Calculations with PBE in VASP are used to track down the pressure at which the density of HfTi4N5 (Immm) comes to 7.59 g/cm³, allowing a margin of 0.02 g/cm³. Runs are available at 0, 4, 8, 12 and 16 GPa and at no other settings.

Starting at 12 GPa, the calculation returns 7.56 g/cm³. So far the result is too low. Physics offers a guide here: pressure raises the density. Following that hint, the next run uses 16 GPa and yields 7.65 g/cm³. Settings 12 GPa and 16 GPa sit next to each other in the available range, and the target of 7.59 g/cm³ falls between their results. Neither is close enough to count, however. The best that can be offered is 12 GPa, which gives 7.56 g/cm³, together with a linear estimate of about 13.3 GPa for where the target would be reached.